We want to find, among 12 crystals of space group I4/mmm, a crystal with a shear modulus of 108.0 GPa, allowing 5.0 GPa either way. The shear modulus is calculated for one candidate after another with PBEsol in VASP 6.6.1. Here is the mean nearest-neighbour distance for each candidate, as found in earlier calculations.

```
candidate   mean nearest-neighbour distance (Å)
Ba4Bi2O                                   3.029
CdPb3Se2S2                                2.866
Y2InN3                                    2.359
Hf2TaC3                                   2.246
Ag3BrCl2                                  2.697
NiCu2Pt                                   2.568
Rb                                        4.818
TlPd3                                     2.796
K2SrNb2O7                                 2.139
LuNi2B2C                                  1.834
Sc4InN5                                   2.222
YCo2B2                                    2.157
```

When we look at earlier results for crystals of space group I4/mmm, a larger mean nearest-neighbour distance tends to go with a lower shear modulus. That gives us a sensible way to choose. The first candidate is Hf2TaC3, and its shear modulus comes out as 219.8 GPa. To bring the value down toward the target, we try CdPb3Se2S2, with a larger mean nearest-neighbour distance of 2.866 Å. The result is 29.0 GPa. From a linear estimate through the last two points, the target lay near a mean nearest-neighbour distance of 2.609 Å. The nearest candidate left was NiCu2Pt, with 2.568 Å. Its result was 61.0 GPa. Since the value falls short, we look for a smaller mean nearest-neighbour distance. Y2InN3 has 2.359 Å, and its result is 110.4 GPa. After four runs, we have our answer: Y2InN3, with 110.4 GPa, meets the target of 108.0 GPa.